## A target formation energy among crystals that contain aluminium

Which of 13 crystals that contain aluminium has a formation energy of -0.21 eV/atom, within 0.05 eV/atom? We calculate the formation energy for one candidate at a time, with PBEsol in VASP 6.6.1. We already know the volume per atom of every candidate from earlier calculations. Here they are.

| candidate | structure | volume per atom (Å³) |
|---|---|---|
| Al3GaB2N6 | P3m1 | 9.13 |
| Al5GaAsPN4 | P3 | 13.71 |
| AlGaIn2AsN3 | Amm2 | 15.85 |
| AlB3P4 | P-43m | 13.69 |
| Al4GaSb4P | R3m | 27.29 |
| ZrAl | Cmcm | 19.22 |
| AlInSbP | Cm | 26.88 |
| Al2GaIn2N5 | I-4m2 | 12.49 |
| AlGa2B3N6 | P31m | 8.43 |
| La2AlFeO6 | P4/mmm | 10.84 |
| Al2In5SbAs6 | Imm2 | 27.43 |
| AlGa3In4P8 | P3m1 | 22.67 |
| Sc3Al2InN6 | P31m | 12.94 |

We draw on earlier results for crystals that contain aluminium. In these, a larger volume per atom mostly means a higher formation energy. That steers the choice.

1. The first candidate is AlGa2B3N6. Its formation energy comes out as -0.76 eV/atom.
2. This is too low. So we pick a crystal with a larger volume per atom: AlB3P4, with 13.69 Å³. It gives -0.21 eV/atom.

That matches the target of -0.21 eV/atom, and we stop here after two runs.